To find the biaxial strain in the (10-10) plane at which Mg (hcp) has a maximum zone-centre phonon frequency without LO shift of 230 cm⁻¹ (within 2 cm⁻¹), calculations were run with EAM using LAMMPS. The data set contains runs for 0, +1.5, +3 and +4.5 %, and for no other settings.

At 0 %, the first calculation gives 239 cm⁻¹. The first run used a setting at one end of the available range, and its value came out too high. Only settings on one side of it remain, so the next run uses +3 %. It gives 220 cm⁻¹. From a straight line through the last two points, the target lies at about +1.4 %. The run at +1.5 %, which is closest to that, gives 230 cm⁻¹. The result is within the tolerance, so the search stops here.